## Determination of the strain along [111] under uniaxial stress that gives Mo (bcc) a prescribed Drude plasma energy

The question considered here is at which strain along [111] under uniaxial stress the Drude plasma energy of Mo (bcc) reaches 8.443 eV, to within 0.006 eV. It is answered by calculations with revPBE in VASP. Only the settings 0, +1, +2 and +3 % are accessible to calculation.

The search begins at +3 %, where the value obtained is 8.322 eV. A value that is too low at the extreme setting used first confines the search to one side. Accordingly, the next run is made at +2 % and gives 8.350 eV. Since the last result approached the target without reaching it, the setting is moved further on, to 0 %, yielding 8.447 eV. The deviation from the target is within the tolerance, and the search ends here. If one interpolates between the runs, the setting for exactly 8.443 eV is about +0.08 %.